This section searches for the biaxial strain in the (0001) plane that brings the in-plane stress of AlGaO3 (R3m) to −2.933 GPa, to within 0.400 GPa, using PET-OMat-S+D3(BJ) calculations in UPET. Runs are possible at -1, -0.5, +0.5 and +1 %, and not at any setting in between.

A first run is made at +1 %. It gives 2.607 GPa.

Here the value is too high, and more stretching needs more tensile stress. This points to +0.5 % as the next setting, which yields 1.413 GPa.

The last two results, joined by a straight line, reach the target at about −1.32 %. A run at −1 %, the nearest setting, gives −3.877 GPa.

Drawing a straight line through the two latest points puts the target at roughly −0.73 %. At −0.5 %, the nearest available setting, the result is −1.863 GPa.

The target of −2.933 GPa falls between the results for −1 % and −0.5 %, which are adjacent settings, and neither result is close enough. Of the two, −1 % comes nearest with −3.877 GPa. Interpolating linearly, the target would be met at roughly −0.77 %.